**Which biaxial strain in the (010) plane gives the wanted volume per atom for TaAs2 (C2/m)**

The question was which biaxial strain in the (010) plane brings the volume per atom of TaAs2 (C2/m) to 18.07 Å³, give or take 0.03 Å³. I answered it with PBEsol runs in VASP 6.6.1. The calculations can only be done at -0.8, 0, +0.8 and +1.6 %, so those are the values to pick from.

At 0 %, the result was 17.69 Å³. We are too low at this point. It is known that stretching a crystal usually gives it more volume. That points to +0.8 %, which gives 17.88 Å³. A linear estimate from the last two runs puts the target near +1.60 %. I used +1.6 %, the closest setting available. The result was 18.08 Å³. This lies within the tolerance of the target. The search took three runs.